The aim is to find the share of Se replaced by Te at which the mean nearest-neighbour distance of W3MoSe4S4 (Pm) reaches 2.4807 Å, within 0.0030 Å. This is determined by calculations with r2SCAN+D3(BJ) in VASP 6.6.1. The setting can take only the values 0, 25, 50, 75 and 100 %, and no others are available for calculation.

A first calculation at 0 % gives a value of 2.4464 Å.

The value from the first run was too low, and that run already used an extreme setting. So the search can only go one way. 25 % comes next and gives 2.4633 Å.

A linear estimate from the last two runs places the target near 51 %. The closest available setting is 50 %, which gives 2.4787 Å.

This satisfies the tolerance. In total the search comprised three runs.